Calculations with optB88-vdW in CP2K are run on 11 crystals that contain palladium in turn. The aim is a mean nearest-neighbour distance of 2.09 Å. The tolerance is 0.02 Å.

For all candidates, the mean atomic mass is known in advance. It is listed in the following table.

| candidate | mean atomic mass (u) |
|---|---|
| GaAuPd2Sn (P3m1) | 119.65 |
| PdIrGe2 (P2_1/c) | 110.97 |
| PdF2 (rutile) | 48.14 |
| Pd2SiGeS6 (Cm) | 50.59 |
| ZrPdSn (half-Heusler) | 105.45 |
| InCuPdBi (P3m1) | 123.44 |
| PdTe (NiAs type) | 117.01 |
| Nb2Pd3S8 (Pbam) | 58.58 |
| YPd2Sn (Heusler) | 105.11 |
| LaGa2Pd2 (P4/nmm) | 98.24 |
| PdGe (zinc blende) | 89.53 |

Earlier results for crystals that contain palladium show that those with a higher mean atomic mass mostly have a larger mean nearest-neighbour distance. This guides the choice of candidates.

The first candidate is GaAuPd2Sn. Its mean nearest-neighbour distance comes out as 2.65 Å. The value is too high. Nb2Pd3S8 is calculated next, because its mean atomic mass of 58.58 u is lower. The result is 2.39 Å. This result is too high. The next candidate therefore has a lower mean atomic mass. It is PdF2, with a mean atomic mass of 48.14 u. Its result is 2.10 Å. This is the crystal the search was looking for. It was found after three runs.